## Finding the share of Ba replaced by Pb that gives BaTiO3 (R3m) a chosen lattice parameter a

Let us ask at what share of Ba replaced by Pb the lattice parameter a of BaTiO3 (R3m) equals 5.755 Å, allowing a tolerance of 0.005 Å. The answer comes from calculations with revPBE, made in SIESTA. For this question the available settings are 0, 33.3, 66.7 and 100 %, and the answer must be drawn from among them.

A first calculation at 66.7 % yields 5.722 Å.

Since the value is too low and a single run gives no direction, a further run follows at 100 %. It gives 5.688 Å.

Drawing a straight line through the last two results, we expect the target at about 34 %. The closest setting we can use is 33.3 %. It gives 5.757 Å.

That is within the tolerance, and the search stops here.